Calculations with PBEsol in GPAW were used to find the biaxial strain in the (001) plane at which the volume per atom of AlBN2 (P-4m2) came to 8.08 Å³, to within 0.01 Å³. Runs were available for -1.5, -1, -0.5 and 0 %, and only for these.

A first run was made at -1 %. It gave 7.98 Å³.

The result up to this point was too low, and stretching a crystal usually gives it more volume. The search accordingly moved to -0.5 %, where the value was 8.03 Å³.

The straight line through the last two points crossed the target at about 0.00 %. At 0 %, the nearest setting, the result was 8.08 Å³.

The result lay within the tolerance of the target, so no further runs were made.